# Volume per atom of Fe2C (Pnnm) as a function of biaxial strain in the (100) plane

Question: at which biaxial strain in the (100) plane does the volume per atom of Fe2C (Pnnm) reach 9.52 Å³, within 0.02 Å³? The answer is obtained from SevenNet-l3i5 calculations in SevenNet. Calculations are available only at -1.5, 0, +1.5 and +3 %.

Run 1: +3 %, result 9.75 Å³. It is known that stretching a crystal usually gives it more volume. As the value so far is too high, the search continued with 0 %. The result was 9.51 Å³. At 0 %, with 9.51 Å³, the target of 9.52 Å³ is met after two runs.